We look for a crystal with a density of 4.125 g/cm³, allowing 0.040 g/cm³, among 9 crystals that contain phosphorus. One candidate at a time is calculated with GFN1-xTB in tblite.

Each candidate's mean atomic mass is known from the start and appears in the following table.

| candidate | mean atomic mass (u) |
|---|---|
| Al2Ga2As3P (Cm) | 56.1 |
| Al2Ga2SbP3 (Amm2) | 51.0 |
| Al2In3P5 (Imm2) | 55.3 |
| Ga5InAs5P (P3m1) | 72.4 |
| B3AsP2 (Pmm2) | 28.2 |
| Ga2AsP (Pmc2_1) | 61.3 |
| In7As2P5 (R3m) | 79.2 |
| Ga2In3P5 (R3m) | 63.9 |
| AlGa3SbP3 (R3m) | 56.4 |

For crystals that contain phosphorus, previous results suggest a simple guide: where the mean atomic mass is higher, the density is mostly higher as well. The candidates are picked with this in mind.

First calculated is Al2In3P5, and the result is 3.789 g/cm³. Since the result lies below the target, we turn to a crystal with a higher mean atomic mass. This is Ga2In3P5, at 63.9 u, and it gives 4.310 g/cm³. Joining the last two results by a straight line, the target falls at a mean atomic mass of roughly 60.8 u. Among those left, Ga2AsP with 61.3 u is nearest, and its result is 4.393 g/cm³. The result for Ga2AsP moved away from the target, against the rule of thumb, so the mean atomic mass is not all that counts. The search continues. Since the result lies above the target, we turn to a crystal with a lower mean atomic mass. This is Al2Ga2As3P, at 56.1 u, and it gives 4.147 g/cm³. That is within the tolerance of the target, and this crystal is the one we wanted.